Calculations with SCAN+rVV10 in VASP are used to find, among 11 crystals of three elements, a crystal whose density equals 6.2 g/cm³ to within 0.1 g/cm³. Only one candidate is calculated at a time.

For all candidates, the mean atomic mass is available beforehand. The values are listed below.

| candidate | structure | mean atomic mass (u) |
|---|---|---|
| Ti2TaSi6 | C222 | 49.47 |
| TiMoSi4 | P4/mmm | 42.69 |
| LiAlO2 | I4_1/amd | 16.48 |
| CdSiP2 | I-42d | 50.61 |
| Ta5NbC3 | P31m | 114.85 |
| NaTaO3 | cubic perovskite | 50.39 |
| CsNbO3 | P4mm | 54.76 |
| YVO4 | I4_1/amd | 33.97 |
| CdSnAs2 | I-42d | 95.24 |
| LaCuO2 | R-3m | 58.61 |
| ZnHg3S4 | P-43m | 99.42 |

Candidates were chosen with reference to earlier results for crystals of three elements, which show that a higher mean atomic mass mostly goes with a higher density. A first calculation is performed for CsNbO3 and yields a density of 5.1 g/cm³. A crystal with a higher mean atomic mass is required because the result lies below the target. LaCuO2, with a mean atomic mass of 58.61 u, is calculated next and gives 5.5 g/cm³. As the value falls short of the target, a candidate with a higher mean atomic mass is chosen, namely CdSnAs2 (95.24 u), which yields 5.6 g/cm³. With the result below the target, ZnHg3S4 is selected next for its higher mean atomic mass of 99.42 u. This yields 6.9 g/cm³. No further candidate was identified. On the basis of the calculated values and the rule applied throughout the search, a mean atomic mass between 95.24 u and 99.42 u would be required, and no untried crystal lies in this range. The closest value obtained was 5.6 g/cm³, for CdSnAs2.